## Tuning the band gap of Pt2SnSe3S3 (P3m1) by strain along [11-20] under uniaxial stress

Which strain along [11-20] under uniaxial stress gives Pt2SnSe3S3 (P3m1) a band gap of 0.699 eV, within 0.004 eV? Runs with r2SCAN+D3(BJ) in GPAW 26.7.0 are used to find it. Runs are available only at -0.75, 0, +0.75 and +1.5 %.

Run one is at +0.75 % and gives 0.608 eV. The value falls short of the target. With only one run the direction is unclear. At +1.5 %, the second run gives 0.510 eV. A straight line through the last two runs reaches the target at about +0.05 %. The nearest available setting is 0 %. It gives 0.698 eV. The target of 0.699 eV is reached within the tolerance. The search ends here after three runs.